Finding a crystal with the wanted effective electron mass among crystals that contain magnesium

Which of these 15 crystals that contain magnesium has an effective electron mass of 0.24 mₑ, within 0.02 mₑ? I calculated the effective electron mass with r2SCAN in VASP 6.6.1, one candidate at a time. I collected the band gap of the candidates from earlier calculations in this table:

```
candidate     structure  band gap (eV)
Mg2FeH6           Fm-3m            2.4
Mg4IBr7              Cm            3.7
Li2MgSnS4            Pc            3.1
Mg3Zn2Cd3Te8         Pm            1.6
MgGa2O4            Imma            3.4
MgCd3O4          Cmc2_1            0.9
Mg2Hg3O5           Imm2            0.6
MgCdHgSe3          P3m1            0.6
MgMnO2           P2_1/m            2.3
Mg2ZrTiO6          I4mm            3.5
CsMg4P3          P4/mmm            1.8
MgSiO3             R-3c            4.6
Mg5ZnO6            Cmmm            3.6
Mg8SiGe3          Pm-3m            0.4
MgZn6CdO8            Pm            1.2
```

The choice follows a trend seen earlier among crystals that contain magnesium, where a larger band gap mostly goes with a larger effective electron mass.

For Mg2Hg3O5, the first one I calculated, the effective electron mass is 0.31 mₑ. Since the result is above the target, I picked Mg8SiGe3, with a smaller band gap of 0.4 eV. Its result is 0.24 mₑ. This crystal is the match, and the search is finished after two runs.